The aim is to find the strain along [001] under uniaxial stress at which RbNbO3 (Amm2) has a density of 5.66 g/cm³, to within 0.01 g/cm³. Runs are made with PBEsol in GPAW. The available settings are -2.4, -1.2, 0, +1.2 and +2.4 %. Runs at other values are not possible.

At -1.2 % the result is 5.63 g/cm³.

Current value: too low. Because stretching a crystal usually lowers its density, the search moves toward -2.4 %. Result: 5.68 g/cm³.

The search ends without a match. The target 5.66 g/cm³ lies between the results for -2.4 % and -1.2 %, which are neighbouring settings, but neither result is within the tolerance. The closer one is -2.4 %, with 5.68 g/cm³. A straight line between the two results reaches the target at about -1.9 %.